Among 13 films with (0001) faces, the aim is to find one with a surface energy of 1.35 J/m², within 0.08 J/m², by calculating the surface energy with MEAM in LAMMPS 22 Jul 2025 for one candidate after another. The mean nearest-neighbour distance of each candidate is known from earlier calculations and is listed below.

| candidate | crystal structure | film | mean nearest-neighbour distance (Å) |
|---|---|---|---|
| CoCu2(0001) | P-3m1 | 6.3 Å | 2.526 |
| Ag(0001) | P6_3/mmc | 16.4 Å | 2.855 |
| CoNi2(0001) | CdI2 type | 6.0 Å | 2.454 |
| LiMg2(0001) | P6_3/mmc | 15.1 Å | 3.014 |
| Ir(0001) | hcp | 20.0 Å | 2.711 |
| Pd(0001) | hcp | 11.4 Å | 2.741 |
| Co(0001) | P6_3/mmc | 6.0 Å | 2.457 |
| TiNi3(0001) | P6_3/mmc | 14.4 Å | 2.507 |
| Ni(0001) | hcp | 4.1 Å | 2.486 |
| Fe2Ni(0001) | CdI2 type | 7.2 Å | 2.397 |
| MnFe2Ni9(0001) | P-3m1 | 18.2 Å | 2.487 |
| Rh(0001) | hcp | 8.8 Å | 2.682 |
| Fe4Co(0001) | R-3m | 4.1 Å | 2.363 |

Earlier results for films with (0001) faces show that those with a larger mean nearest-neighbour distance mostly have a lower surface energy, which guides the choice among these candidates.

For LiMg2(0001), the first candidate, the result is 0.72 J/m². The value falls short, so the choice falls on a smaller mean nearest-neighbour distance: Ag(0001) (2.855 Å) yields 0.83 J/m². With the result below the target, Ir(0001) is chosen for its smaller mean nearest-neighbour distance of 2.711 Å. It gives 2.75 J/m². Taking a straight line through the last two results, a mean nearest-neighbour distance of about 2.816 Å should meet the target. This makes Pd(0001), at 2.741 Å, the next choice, and it gives 1.38 J/m². Since this is within the tolerance of the target value, this crystal is the one that was looked for, found after four runs.